At which biaxial strain in the (11-20) plane does the mean nearest-neighbour distance of TaP (WC type) reach 2.5102 Å, within 0.0020 Å? PBE calculations in CP2K 2026.2 are used to find out. No settings other than -2.25, -1.5, -0.75 and 0 % can be run.

We start at −2.25 % and obtain 2.5038 Å. The current value is too low. It is known that stretching a crystal usually moves its atoms apart. Accordingly, −1.5 % comes next and yields 2.5146 Å. Neither −2.25 % nor −1.5 % gives a result within the tolerance, although the target of 2.5102 Å lies between them and no setting exists in between. The best is −1.5 %, with 2.5146 Å. A straight line through both results meets the target at roughly −1.81 %.